Which biaxial strain in the (001) plane gives AlWO4 (C2/m) the volume per atom we want?

Using r2SCAN in VASP 6.6.1, we search for the biaxial strain in the (001) plane at which the volume per atom of AlWO4 (C2/m) equals 10.010 Å³ within 0.020 Å³. Keep in mind that runs exist for -1.2, 0, +1.2 and +2.4 % only.

The first run, at 0 %, gives 9.935 Å³.

So far the value is too low. Since stretching a crystal usually gives it more volume, the next run uses +2.4 %, which gives 10.179 Å³.

From a straight line through the last two points, the target should lie near +0.7 %. The closest setting we can use is +1.2 %, and there the result is 10.056 Å³.

Between 0 % and +1.2 % there is no other setting to try, and the target of 10.010 Å³ falls between their results. Neither result is within the tolerance. We report +1.2 % as the closest, with 10.056 Å³, and note that a straight line between the two results crosses 10.010 Å³ at about +0.7 %.